For ZrTa3Si2 (Pmc2_1), the mean nearest-neighbour distance is to be brought to 2.642 Å within 0.002 Å by choosing the biaxial strain in the (001) plane. Runs use PBEsol in CP2K 2026.2. The available settings are -1.5, 0, +1.5 and +3 %, and no others.

The search begins at 0 %, which gives 2.610 Å. The value so far is too low. Since stretching a crystal usually moves its atoms apart, the next setting is +1.5 %, on the side this points to. It gives 2.625 Å. The last two runs, joined by a straight line, point to about +3.2 %. The run is made at +3 %, the nearest setting, and gives 2.641 Å. That meets the target of 2.642 Å within the tolerance, so no further runs are needed.

Each run is listed below in the order it was done.

| strain (%) | mean nearest-neighbour distance (Å) |
|---|---|
| 0 | 2.610 |
| 1.5 | 2.625 |
| 3 | 2.641 |